# Finding the pressure at which SiS2 (P3_221) reaches a target minimum optical phonon frequency

Goal: find the pressure that gives SiS2 (P3_221) a minimum optical phonon frequency of 71.46 cm⁻¹, to within 1.00 cm⁻¹. Method: PBEsol in VASP. Runs are possible only at 0, 1.5, 3 and 4.5 GPa.

The search begins at 0 GPa, where the value is 58.39 cm⁻¹. As the first run was made at an end of the range and fell short, there is just one direction left to explore. Trying 3 GPa gives 72.13 cm⁻¹. Close enough. The search stops after two runs. An exact value of 71.46 cm⁻¹ would need about 2.85 GPa, by interpolation between the runs.